### ScAl (CsCl type): the biaxial strain in the (001) plane that gives a chosen volume per atom

Calculations with PBE in CP2K are used to find the biaxial strain in the (001) plane that brings the volume per atom of ScAl (CsCl type) to 19.49 Å³, within 0.03 Å³. Calculations can be done at -2.4, -1.2, 0, +1.2 and +2.4 % and at no other setting.

The first value, obtained at 0 %, is 19.29 Å³. It is known that stretching a crystal usually gives it more volume. With the current value too low, the search continues at +2.4 %, which yields 19.58 Å³. The last two runs, joined by a straight line, point to about +1.7 %. At +1.2 %, the nearest setting available, the result is 19.41 Å³. Since +1.2 % and +2.4 % are neighbours and their results bracket 19.49 Å³ without either falling within the tolerance, the search stops here. Of the two, +1.2 % is closer, at 19.41 Å³, and a straight line between them meets the target at about +1.8 %.